We are looking for a crystal among 15 films that contain oxygen whose work function is 2.6 eV, to within 0.1 eV. Each candidate is calculated with PBEsol in Quantum ESPRESSO, one after the other.

Earlier calculations already give the mean nearest-neighbour distance for every candidate. These values are collected here.

| candidate | crystal structure | film | mean nearest-neighbour distance (Å) |
|---|---|---|---|
| BaSrRuO4(100) | I4mm | 3.9 Å | 2.11 |
| NbO2(001) | C2/m | 12.6 Å | 1.92 |
| NbVCO(11-20) | R3m | 7.6 Å | 2.00 |
| GaAgO2(10-10) | R-3m | 4.3 Å | 1.97 |
| IrMoO5(110) | Amm2 | 6.8 Å | 1.79 |
| TiCrO4(100) | Cmmm | 6.4 Å | 1.81 |
| LiTaO3(010) | Cmcm | 11.3 Å | 1.87 |
| CoO(001) | rock salt | 8.4 Å | 2.02 |
| NbVO4(010) | Pmma | 3.9 Å | 1.83 |
| VRuO4(100) | Cmmm | 13.0 Å | 1.88 |
| Mn2CoO3(001) | Immm | 8.9 Å | 2.07 |
| Cd3Fe2O5(001) | – | 12 Å, Fe at the surface | 2.18 |
| NbO(110) | Pm-3m | 4.0 Å | 1.99 |
| IrWO4(010) | Cmmm | 6.7 Å | 1.96 |
| Ge5Se2O8(100) | – | 11 Å, Se at the surface | 1.97 |

A useful guide comes from earlier results for films that contain oxygen: where the mean nearest-neighbour distance is larger, the work function is mostly smaller. For the first candidate, GaAgO2(10-10), the result is 5.6 eV. Since the value is too high, we picked BaSrRuO4(100), which has a larger mean nearest-neighbour distance of 2.11 Å. The result is 2.6 eV. This crystal is the one we were looking for, so the search stops here.